Which share of S replaced by As yields the wanted film height in PtSeS (sheet)

The goal is the share of S replaced by As at which PtSeS (sheet) has a film height of 2.698 Å, to within 0.007 Å. Each run uses PBEsol in VASP 6.6.1. The available settings are 0, 8.33, 12.5 and 25 %. No others can be computed.

We start at 25 % and get 2.749 Å.

The value from the first run is too high. That run used an extreme setting, so every remaining setting lies on one side. We try 8.33 % next and get 2.677 Å.

A linear estimate from the last two points gives about 13.2 %. We run the closest available setting, 12.5 %, and get 2.702 Å.

That is within the tolerance, so no further run is needed. Total: three runs.

Below is every run so far, listed in order of execution.

| share replaced (%) | height (Å) |
|---|---|
| 25 | 2.749 |
| 8.33 | 2.677 |
| 12.5 | 2.702 |